# A crystal with a given density of states near the Fermi level among crystals that contain silver

The task is to find, among 9 crystals that contain silver, a crystal whose density of states near the Fermi level is 0.213 states/eV per atom within 0.030 states/eV per atom. Each candidate is calculated in turn with PBE, using SIESTA. All calculations start from structures that had been relaxed with LDA. Each candidate comes with its mean atomic mass, which is already known:

```
candidate	structure	mean atomic mass (u)
MgAg	R-3m	66
Li2AgPd	Heusler	57
SrAlAg2Sb	I4mm	90
In3Ag2Au	Amm2	126
InAgAuPd	F-43m	132
Ag3Ge	P-6m2	99
ZrAgIr4	F-43m	161
InAg6Sn	P4/mmm	110
Ta6AlAg	Pm-3	153
```

Earlier results for crystals that contain silver show that those with a higher mean atomic mass mostly have a higher density of states near the Fermi level. This guides the choice of the next candidate.

The first candidate is MgAg, with a density of states near the Fermi level of 0.306 states/eV per atom. Too high, so we move to a lower mean atomic mass. For Li2AgPd, with 57 u, the result is 0.219 states/eV per atom. Its value matches the target of 0.213 states/eV per atom within the tolerance, so this is the crystal we were looking for.